The task is to identify which of 13 crystals that contain oxygen has a mean nearest-neighbour distance of 2.1824 Å, within 0.0100 Å. The mean nearest-neighbour distance is calculated with PBE in VASP, one candidate at a time.

Known values of the mean atomic mass are listed for each candidate in the table below.

| candidate | mean atomic mass (u) |
|---|---|
| KLaPdO3 (C2/m) | 55 |
| MgZn3O4 (P3m1) | 36 |
| LiNiO2 (C2/m) | 24 |
| Sr2TiSnO6 (P4/mcc) | 44 |
| HfWSn2O8 (Pmmm) | 61 |
| BaHf2PbO6 (Pmm2) | 80 |
| YInGe2O7 (C2) | 42 |
| TaNbAl2O8 (C2/m) | 38 |
| Cu4SO (P-43m) | 50 |
| SrSn2PbO6 (I4mm) | 63 |
| LaTiRuSnO6 (F-43m) | 50 |
| PdO2 (rutile) | 46 |
| Y2TaNbO8 (C2) | 48 |

Earlier results for crystals that contain oxygen show that those with a higher mean atomic mass mostly have a larger mean nearest-neighbour distance. This guides the choice of candidates.

1. PdO2 is calculated first. Its mean nearest-neighbour distance is 1.9927 Å.
2. As the result falls short of the target, the next candidate should have a higher mean atomic mass. SrSn2PbO6, at 63 u, is chosen and yields 2.1793 Å.

This crystal therefore meets the target of 2.1824 Å, and the search concludes after two runs.